**Target effective electron mass: candidates among crystals that contain sulfur**

We search 10 crystals that contain sulfur for an effective electron mass of 0.70 mₑ, allowing 0.01 mₑ. The effective electron mass of each candidate is computed separately with r2SCAN in the unnamed code. Structures used here come from earlier relaxations with r2SCAN+rVV10.

Earlier calculations give the minimum direct gap of each candidate:

| candidate | structure | minimum direct gap (eV) |
|---|---|---|
| SiPS3 | Pc | 1.9 |
| GePS3 | Pc | 2.4 |
| HfPtS4 | C2/m | 1.1 |
| Bi4Sb2Te8S | C2/m | 0.4 |
| ZrPtS4 | C2/m | 1.0 |
| TiPtS4 | C2/m | 0.6 |
| PtSnS4 | C2/m | 1.6 |
| PtSn2Se3S3 | Cm | 1.5 |
| W3MoS8 | P-6m2 | 1.5 |
| SnPS3 | Pc | 2.3 |

In earlier results for crystals that contain sulfur, the minimum direct gap and the effective electron mass mostly rose together, with a larger minimum direct gap matching a larger effective electron mass. This informs which candidate comes next. The calculation for ZrPtS4, the first candidate, yields an effective electron mass of 0.42 mₑ. Since the value is below the target, we turn to SiPS3, with a larger minimum direct gap of 1.9 eV. It returns 0.70 mₑ. That meets the target of 0.70 mₑ within the tolerance. The search ends here, after two runs.